The question is which strain along [100] under uniaxial stress gives HfTi3O8 (Immm) a mean nearest-neighbour distance of 1.959 Å, with a tolerance of 0.001 Å. HSE06 calculations in the unnamed code settle it. Only the settings -0.8, 0, +0.8 and +1.6 % are available for calculation, and no values in between can be run.

First, 0 %: the run gives 1.953 Å. It is known that stretching a crystal usually moves its atoms apart. Because the current value is too low, the next run used +0.8 % and obtained 1.959 Å. This is within the tolerance. The search is complete after two runs.